The aim is to find which of 13 crystals that contain nickel has a volume per atom of 12.11 Å³, to within 0.20 Å³. The volume per atom is calculated for one candidate at a time with PET-OMat-S in UPET.

The mean atomic mass is already known for every candidate and is listed below.

\begin{tabular}{lr}
\hline
candidate & mean atomic mass (u) \\
\hline
Ni3Cu3Sn2 (R3m) & 75.52 \\
FeNiO2 (Fd-3m) & 36.63 \\
YNi3 (Cu3Au type) & 66.25 \\
ZrNi6Si3Ge3 (P-6m2) & 57.35 \\
NiCu2Ag3Sn2 (Amm2) & 93.35 \\
MnNi2Sb (P4\_2/mmc) & 73.52 \\
Ni5Pd3Si2Ge6 (Pm) & 69.04 \\
TiNi4Mo (F-43m) & 63.10 \\
InNi3 (P6\_3/mmc) & 72.72 \\
Ti2NiRuSi2 (R-3m) & 51.94 \\
Ni3Ag3Sn2 (Amm2) & 92.14 \\
Ni4HCl (P2/m) & 45.21 \\
VNiP (half-Heusler) & 46.87 \\
\hline
\end{tabular}

Earlier results for crystals that contain nickel show that those with a higher mean atomic mass mostly have a larger volume per atom, and this guides the choice of candidates.

MnNi2Sb is taken first, and its volume per atom is 14.39 Å³.

With the value above the target, a candidate with a lower mean atomic mass is needed, and Ti2NiRuSi2 (51.94 u) gives 15.54 Å³.

Ti2NiRuSi2 does not follow the expected trend: its result is further from the target. The mean atomic mass alone is therefore not a reliable guide, and the search carries on. With the value above the target, a candidate with a lower mean atomic mass is needed, and FeNiO2 (36.63 u) gives 10.00 Å³.

Drawing a straight line through the two latest results gives a mean atomic mass of about 42.46 u. Ni4HCl, with 45.21 u, is the nearest of those remaining and gives 12.11 Å³.

This is the crystal that was sought, and the search ends here.